The question was which of 10 crystals that contain zinc has a band gap of 2.4 eV, within 0.1 eV. I calculated the band gap one candidate at a time with WC in FLEUR. These calculations start from structures that had already been relaxed with PBE.

For guidance I had the mean atomic mass of all candidates already, as in this table.

```
candidate,structure,mean atomic mass (u)
SrZnSi3,I4mm,47.45
ScZnTlC2,P-4m2,67.75
CaZnF4,P4/mmm,30.24
ZnPt6Sn,P4/mmm,169.32
MgZnO2,R-3m,30.42
Mg3ZnO4,P4/mmm,25.29
ScZnInC2,P-4m2,49.84
ZnAlPt6,P4/mmm,157.86
Lu2Zn3In3,Pmm2,111.32
ZnIn4CdO8,F-43m,54.65
```

Among crystals that contain zinc, a higher mean atomic mass has mostly gone with a smaller band gap in earlier results. That steered which candidate I picked next.

CaZnF4 came first and gave 4.0 eV.

With the result too high, Lu2Zn3In3 came next because of its higher mean atomic mass (111.32 u). It gave 0.0 eV.

Drawing a straight line through the last two points suggests a mean atomic mass of roughly 62.67 u. The closest remaining candidate is ScZnTlC2, at 67.75 u, which gave 0.0 eV.

That is too low, so the next candidate needed a lower mean atomic mass: MgZnO2, with 30.42 u. It gave 2.3 eV.

That puts it within the tolerance, so I stopped the search with this crystal.